### Screening crystals that contain cadmium by minimum direct gap

Which of these 11 crystals that contain cadmium has a minimum direct gap of 1.34 eV, within 0.07 eV? I calculate the minimum direct gap one candidate at a time, with PBEsol in Quantum ESPRESSO.

Earlier calculations give the volume per atom of each candidate:

| candidate | volume per atom (Å³) |
|---|---|
| MgCdSnS3 (P3m1) | 20.32 |
| Cd6Te5Se (P3m1) | 33.33 |
| Mg2CdHgTe4 (Cm) | 33.93 |
| MgCdTeSe (Pmm2) | 30.35 |
| Zn2Cd2TeSeS2 (Amm2) | 24.80 |
| Mg3Cd2O5 (I4/mmm) | 11.14 |
| Mg4CdS5 (R3m) | 22.98 |
| CdPb4Te4S (R3m) | 30.30 |
| LaCdPO (R-3m) | 19.76 |
| Ga4CdAs4S (R3m) | 23.04 |
| CaZnCdSe3 (P3m1) | 27.96 |

Among crystals that contain cadmium, a larger volume per atom has mostly gone with a smaller minimum direct gap in earlier results. This guides my choice. I start with Zn2Cd2TeSeS2. Its minimum direct gap comes out at 0.55 eV. Too low a result was obtained, and the next candidate, LaCdPO, was picked for its smaller volume per atom of 19.76 Å³. Its result is 1.36 eV. This crystal fits, which ends the search.